We searched 12 crystals of space group I4/mmm for one with a basal-plane Drude plasma energy of 8.267 eV (within 0.200 eV). Candidates were calculated one after another with PBE in VASP 6.6.1. Values of Fermi velocity for all candidates were available from earlier calculations:

| candidate | mean Fermi velocity (×10⁵ m/s) |
|---|---|
| Hf2Zn | 3.90 |
| MnAu2 | 7.88 |
| NbPd3 | 4.42 |
| Ag2Pt | 8.08 |
| TiMo2 | 4.71 |
| TiPd2 | 3.17 |
| Ni2Pt | 2.85 |
| Al3Cu | 12.79 |
| NbNi3 | 3.89 |
| TaAs2 | 8.83 |
| VPt3 | 3.02 |
| Hf2Pd | 4.47 |

Among crystals of space group I4/mmm, a higher Fermi velocity had mostly gone with a higher basal-plane Drude plasma energy in earlier results, and we chose candidates accordingly.

1. First calculated was TiMo2, with a basal-plane Drude plasma energy of 6.813 eV.
2. The value was below the target. We moved to a higher Fermi velocity and took MnAu2 (7.88 ×10⁵ m/s), which gave 6.460 eV.
3. Against the rule of thumb, MnAu2 took the result further from the target. The Fermi velocity alone did not decide it, and we continued. Since the result was too low, we chose TaAs2, with a higher Fermi velocity (8.83 ×10⁵ m/s). Its result was 8.248 eV.

This was the crystal we were looking for, so the search ended after three runs.